Candidates: 11 crystals that contain tantalum. Wanted: a density of 7.42 g/cm³, tolerance 0.30 g/cm³. The density is computed candidate by candidate with LDA in SIESTA 5.4.2.

Candidates and their known mean atomic mass:

| candidate | structure | mean atomic mass (u) |
|---|---|---|
| TaCo2Rh | P4/mmm | 100 |
| Ta2Nb3C5 | R-3m | 70 |
| Ta2PdP3F3 | Cm | 69 |
| TaNb3Bi2As2 | Pmm2 | 128 |
| TaNbCN | C2 | 75 |
| HfTa2NbC4 | Cm | 85 |
| Ta2NbW3 | Amm2 | 168 |
| Zr3Ta3Ge2C4 | P3m1 | 84 |
| TaNbO4 | Pmmm | 56 |
| HfTaC2 | C2/m | 96 |
| Sr2TaBiO6 | Amm2 | 66 |

For crystals that contain tantalum, earlier results link mean atomic mass and density. A higher mean atomic mass mostly means a higher density. The next candidate is chosen on that basis.

The first candidate is Ta2NbW3. Its density comes out as 17.20 g/cm³.

The value is too high, so the search moves to a lower mean atomic mass. Ta2PdP3F3 has 69 u, and its result is 7.55 g/cm³.

This crystal fits. The search is complete after two runs.